**Choosing from crystals that contain arsenic on the basis of effective hole mass**

This entry seeks a crystal with an effective hole mass of 0.21 mₑ, within 0.03 mₑ, among 9 crystals that contain arsenic. Each candidate is calculated in turn with PBE, using GPAW with local orbitals. The geometries were taken from an earlier relaxation with PBEsol.

The following table gives, for each candidate, the minimum direct gap as found in earlier calculations.

```
candidate      structure  minimum direct gap (eV)
AgAsF4              Cmmm                     1.84
Al4AsP3            P-4m2                     1.51
Al2AsP              P3m1                     1.96
ZrCoAs      half-Heusler                     1.98
Al2Ga2AsP3            Pm                     1.47
ScAlIn2As4          P3m1                     0.60
Ga2In2AsP3            Pm                     0.32
TaPb2AsO6           Amm2                     1.49
Al2In2AsP3            Pm                     1.13
```

In earlier results for crystals that contain arsenic, those with a larger minimum direct gap have mostly shown a larger effective hole mass. The search makes use of this.

1. AgAsF4 is taken first. Its effective hole mass is 0.87 mₑ.
2. The result exceeds the target. The next candidate is therefore ScAlIn2As4, whose minimum direct gap is smaller at 0.60 eV, and it yields 0.21 mₑ.

That result is within the tolerance, and this crystal is therefore the one sought.